## Adjusting biaxial strain in the (111) plane to reach a chosen Fermi velocity in AlRu (CsCl type)

The question was at which biaxial strain in the (111) plane the Fermi velocity of AlRu (CsCl type) came to 5.56 ×10⁵ m/s, within 0.01 ×10⁵ m/s. This was answered by PBE calculations in VASP. Settings available for the runs: -2.25, -1.5, -0.75 and 0 %. Nothing in between could be run.

The series began at 0 %, with a result of 5.45 ×10⁵ m/s.

The first run had used a setting at one end of the range, and its result was too low. Only settings on one side were left, so -1.5 % came next. It gave 5.56 ×10⁵ m/s. That met the target within the tolerance. The search was closed after two runs.